## The volume per atom of Si3N4 (I-43d) as a function of strain along [001] under uniaxial stress

Using non-SCC DFTB in DFTB+, we look for the strain along [001] under uniaxial stress at which Si3N4 (I-43d) reaches a volume per atom of 9.466 Å³, allowing a deviation of 0.008 Å³. The calculations can only be run at the following settings: -3, -1.5, 0, +1.5 and +3 %.

The search begins at 0 %, where the value is 9.511 Å³. Our current result is too high. We know from physics that stretching a crystal usually gives it more volume. This points to −3 % as the next setting, and the calculation gives 9.428 Å³. A linear estimate based on the last two runs places the target at roughly −1.6 %. At −1.5 %, the closest setting we can use, the result is 9.471 Å³. Since this lies within the tolerance, no further runs are needed. In total the search took three runs.

The following table summarises the runs made, keeping the order in which they were done.

```
strain (%)	volume per atom (Å³)
0	9.511
-3	9.428
-1.5	9.471
```